Target: a lattice parameter a of 4.610 Å ± 0.003 Å for ScRu (CsCl type). The setting varied is share of Ru replaced by Cu, and each run is a PBE calculation in VASP. The available settings are limited to 0, 33.3, 66.7 and 100 %.

Starting at 0 %, the value obtained is 4.546 Å. An undershoot at the very first run, which used the outermost setting, leaves a single direction open. Moving one step in that direction, to 33.3 %, gives 4.559 Å. That moved towards the target without reaching it. Going further, to 66.7 %, yields 4.577 Å.

Moving further in the same direction, to 100 %, gives 4.612 Å. The result falls within the tolerance, which completes the search. An interpolation between the calculated points places exactly 4.610 Å at about 98.1 %.